# Picking a crystal with a set band gap from crystals that contain nitrogen

Calculations with TPSS, run in VASP 6.6.1, are made one candidate at a time to find which of 12 crystals that contain nitrogen reaches a band gap of 0.66 eV, within 0.10 eV. Structural relaxation was done beforehand, with PBEsol.

For every candidate, the mean atomic mass is known in advance and given below.

```
candidate      structure  mean atomic mass (u)
Sc6Al3Ga2BN12       P31m                  27.9
Zr2HfCN2            P3m1                  66.8
ScGaN2              P3m1                  35.7
Hf4AlN3         P6_3/mmc                  97.9
ScAlInN3            I4mm                  38.1
AlGa2N3           P6_3mc                  34.7
TaMoN2            P4/mmm                  76.2
Sc5In2N7            C2/m                  39.5
B2AsN                R3m                  27.6
Fe3PdN             Pm-3m                  57.6
NbN            rock salt                  53.5
Ca2TiGeN4            I-4                  32.1
```

Among crystals that contain nitrogen, a higher mean atomic mass mostly goes with a smaller band gap, according to earlier results. The search uses this to choose the next candidate.

1. First in line is Fe3PdN, with a calculated value of 0.00 eV.
2. To bring the value up, the search moves to a lower mean atomic mass. With 39.5 u, Sc5In2N7 is chosen, and it gives 0.91 eV.
3. The result lies above the target. The next candidate therefore has a higher mean atomic mass: NbN, at 53.5 u, which gives 0.00 eV.

The search ends here without a match. From the results so far and the rule that guided the search, the wanted crystal should have a mean atomic mass between 39.5 u and 53.5 u, but none of the untried candidates falls in that range. The closest result came from Sc5In2N7, at 0.91 eV.